Here I looked for the share of Ga replaced by In that gives AlGa2As2P (Pm) a density of 4.60 g/cm³, allowing a deviation of 0.02 g/cm³. All runs used PBEsol in VASP. Since the calculations can only be done at 0, 25, 50, 75 and 100 %, the question really comes down to which of these settings gets closest.

A first run at 100 % gives 4.76 g/cm³. Starting at an extreme setting has a useful consequence here: the value was too high, so every remaining candidate lies on the same side. The next run used 50 % and returned 4.60 g/cm³. Since this is within the tolerance, the search is finished, with two runs in total.